From 15 crystals that contain gadolinium, a crystal with an elastic constant C13 of 38 GPa, within 3 GPa, is to be found. Candidates are calculated singly with MACE-MPA-0 in MACE.

The table below lists the formation energy of every candidate, as obtained in earlier calculations.

| candidate | formation energy (eV/atom) |
|---|---|
| Gd2YO2 (I4/mmm) | −2.240 |
| Gd4BiSbO4 (P4/mmm) | −2.759 |
| GdLuO3 (P3m1) | −3.665 |
| GdMn2Sb2 (P-3m1) | −0.253 |
| LaGdSi4 (I-4m2) | −0.628 |
| LaGdGe2Sn2 (I-4m2) | −0.506 |
| KGdSn2O6 (P4/mmm) | −2.189 |
| GdCo2SiGe (I4mm) | −0.707 |
| CeGd2O3 (I-4m2) | −2.810 |
| GdCdHg (P6_3/mmc) | −0.401 |
| Gd2AsO2 (I4/mmm) | −2.722 |
| GdAlHg (P6_3/mmc) | −0.455 |
| YbGdAl2O6 (P-3m1) | −3.079 |
| GdGaO3 (R3c) | −2.775 |
| GdGa3B3 (R3m) | 0.149 |

The choice is guided by a trend seen in earlier results for crystals that contain gadolinium: as the formation energy rises, the elastic constant C13 mostly falls.

GdLuO3 is calculated first, giving 102 GPa. Since the value is too high, LaGdGe2Sn2 is calculated next for its higher formation energy of −0.506 eV/atom. The result is 46 GPa. A linear estimate from the last two results places the target near a formation energy of −0.055 eV/atom. The closest remaining candidate, GdMn2Sb2 at −0.253 eV/atom, yields 36 GPa. With three runs made in total, this crystal is identified as the one sought.